Which of 9 crystals that contain hydrogen reaches a volume per atom of 17.0 Å³, within 0.3 Å³? We answer by computing candidates in turn with PBEsol in Quantum ESPRESSO.

For guidance, the known mean atomic mass of each candidate appears below.

| candidate | structure | mean atomic mass (u) |
|---|---|---|
| Ba2HN | P-3m1 | 72.42 |
| NaGaH4 | P4_2/nmc | 16.12 |
| AgHF2 | R-3m | 36.72 |
| Tl4NiPtH4 | P4/mmm | 107.53 |
| NaZnSiHO4 | P2_12_12_1 | 22.68 |
| ZnHF | half-Heusler | 28.46 |
| LaH | NiAs type | 69.96 |
| KB3H3 | Fm-3m | 10.65 |
| LiGaPdH6 | P-31c | 21.01 |

In earlier results for crystals that contain hydrogen, a higher mean atomic mass usually accompanies a larger volume per atom. Candidates are chosen with this in mind.

The search begins with Ba2HN. Its volume per atom is 22.1 Å³. Since the value is above the target, we try ZnHF, with a lower mean atomic mass of 28.46 u. This gives 9.7 Å³. The value lies below the target, so we move to a higher mean atomic mass. LaH has 69.96 u and gives 17.1 Å³. It matches 17.0 Å³ within the tolerance. The search ends after three runs.